**A screen of crystals that contain antimony for a target volume per atom**

The target is a volume per atom of 12.479 Å³, within 0.800 Å³. The candidates are 12 crystals that contain antimony. One candidate at a time is calculated with MS2 in VASP. The following table lists each candidate with its mean atomic mass.

```json
[
  {"candidate": "Al3InSbP3", "structure": "Pmm2", "mean atomic mass (u)": 51},
  {"candidate": "SrSb2O6", "structure": "P-31m", "mean atomic mass (u)": 47},
  {"candidate": "Al3SbAsP", "structure": "Cm", "mean atomic mass (u)": 51},
  {"candidate": "GaInSbAs", "structure": "Pmm2", "mean atomic mass (u)": 95},
  {"candidate": "ScGeSbTe4", "structure": "I-4m2", "mean atomic mass (u)": 107},
  {"candidate": "Ca2Cd2SbAsI2", "structure": "Fmm2", "mean atomic mass (u)": 94},
  {"candidate": "NaSbO3", "structure": "cubic perovskite", "mean atomic mass (u)": 39},
  {"candidate": "BiSb", "structure": "NiAs type", "mean atomic mass (u)": 165},
  {"candidate": "Ga3SbAsP", "structure": "Cm", "mean atomic mass (u)": 73},
  {"candidate": "Ga2SbP", "structure": "P-4m2", "mean atomic mass (u)": 73},
  {"candidate": "InSb", "structure": "zinc blende", "mean atomic mass (u)": 118},
  {"candidate": "AlGaSbAs", "structure": "Pmm2", "mean atomic mass (u)": 73}
]
```

Among crystals that contain antimony, a higher mean atomic mass mostly goes with a larger volume per atom. This rule comes from earlier results. It is used to pick the next candidate.

First, BiSb is calculated. It gives 31.354 Å³. The value is too high. The search moves to a lower mean atomic mass. For Ga3SbAsP, with 73 u, the result is 23.462 Å³. The target is lower. Hence NaSbO3 is tried, whose mean atomic mass is lower at 39 u. Its value is 11.947 Å³. This is the crystal sought. The search stops after three runs.